# Finding the biaxial strain in the (110) plane that brings GaP (zinc blende) to a chosen volume per atom

This search asks which biaxial strain in the (110) plane gives GaP (zinc blende) a volume per atom of 20.773 Å³, to within 0.020 Å³. Each step is an optB88-vdW calculation in VASP. Only the settings -0.5, 0, +0.5 and +1 % are available for calculation.

At +0.5 %, the calculation returns 20.923 Å³.

The value so far is too high. Since stretching a crystal usually gives it more volume, the next run moves to 0 %, which gives 20.767 Å³. The value falls inside the tolerance around the target, which ends the search after two runs.